## The biaxial strain in the (010) plane at which W2MoO9 (Cmmm) attains a given volume per atom

A search was made for the biaxial strain in the (010) plane at which the volume per atom of W2MoO9 (Cmmm) equals 15.25 Å³ to within 0.04 Å³, using PET-OMAD-S as implemented in UPET 0.3.1. Calculations are available only at -1, 0, +1 and +2 %, so the search is confined to these settings.

The value obtained at -1 %, the starting point, is 14.76 Å³. Because stretching a crystal usually gives it more volume, a result that is too low points to the side of the range where +1 % lies, and the run at that setting gave 15.26 Å³.

This lies within the tolerance, and the search ended there. An interpolation between the calculated points places an exact value of 15.25 Å³ near +0.96 %.